**Searching over biaxial strain in the (11-20) plane for a target mean nearest-neighbour distance in In6SbAs5 (P3m1)**

Using LDA in SIESTA, I searched for the biaxial strain in the (11-20) plane that brings the mean nearest-neighbour distance of In6SbAs5 (P3m1) to 2.6106 Å, within 0.0030 Å. The available settings are -4.5, -3, -1.5 and 0 %. No runs are possible between or beyond these values.

I began with a run at 0 % and got 2.6299 Å. The value so far is too high. Since stretching a crystal usually moves its atoms apart, I moved to -3 %, which gave 2.5898 Å.

A linear estimate from the last two runs points to about -1.4 %. I used -1.5 %, the closest available setting, and it gave 2.6090 Å. Since this lies within the tolerance, no further runs were needed. The search took three runs in total.